# Finding a target effective electron mass in crystals of four elements

Which of 15 crystals of four elements has an effective electron mass of 0.800 mₑ, within 0.030 mₑ? We calculate the effective electron mass one candidate at a time with PBEsol in Quantum ESPRESSO.

For each candidate, the band gap is known from earlier calculations:

```
candidate	structure	band gap (eV)
YSc3In2N6	Amm2	0.8
BaSc2HfO6	I-42m	3.3
Al2Ga2B3As7	I-4m2	0.6
Sc3Al2GaN6	Cm	2.5
CsRbBr2O6	R3m	3.8
NaLiI2O6	Pc	2.3
MnAsPO6	P312	1.2
MgZn3Cd2O6	P1	0.5
NaTa2AgO6	R3	2.0
BaTiAl2O6	R32	1.6
K2TlBiCl6	Fm-3m	1.7
Rb2IBrO6	R3m	3.0
MgBeHgS3	P3m1	1.0
Rb2K2ZnP2	R3m	0.9
Li2SnS2O	P1	1.6
```

In crystals of four elements, a larger effective electron mass mostly goes with a larger band gap, according to earlier results. This guides the search.

1. We calculate MnAsPO6 first and get 0.408 mₑ.
2. Below target. Sc3Al2GaN6 has a larger band gap, 2.5 eV, and gives 1.079 mₑ.
3. Fitting a straight line to the last two results points to about 2.0 eV in band gap. Among those left, NaTa2AgO6 is nearest with 2.0 eV. Its result is 0.460 mₑ.
4. A line through the last two points suggests a band gap of roughly 2.3 eV. Among those left, NaLiI2O6 is closest at 2.3 eV and gives 0.812 mₑ.

That is the crystal we were after. The search ends.